**Dependence of the lattice parameter c of Si4Ge3Sn3 (Cm) on the share of Sn replaced by Pb**

To determine the share of Sn replaced by Pb at which Si4Ge3Sn3 (Cm) attains a lattice parameter c of 17.59 Å, within 0.02 Å, a series of PBE calculations was carried out in VASP. Calculations are available only at 0, 33.3, 50, 83.3 and 100 %, so the search is confined to these settings.

Starting at 33.3 %, the calculation gives 17.34 Å. To learn how the value responds, a second run at 83.3 % follows the first, too low, result. It gives 17.53 Å. A straight line through the last two results reaches the target at about 99 %. The nearest available setting is 100 %, which gives 17.58 Å. This is close enough to the target of 17.59 Å, and the search ended after three runs.